MACE-MPA-0 calculations in MACE 0.3.16 are used to find the strain along [001] under uniaxial stress at which ScAlO3 (Pnma) has a transverse strain of 0.40 %, to within 0.08 %. The available settings are -3, -1.5, +1.5 and +3 %, and no runs can be made at other values.

Initial setting -3 % gives 0.88 %. The last result is too high, and a crystal that is stretched in one direction usually shrinks across it. The next run therefore uses +1.5 % and gives -0.40 %. On a straight line through the last two runs, the target falls at about -1.3 %. The run at -1.5 %, closest to that, gives 0.42 %. That lies close enough to the target of 0.40 %, and the search stops here after three runs.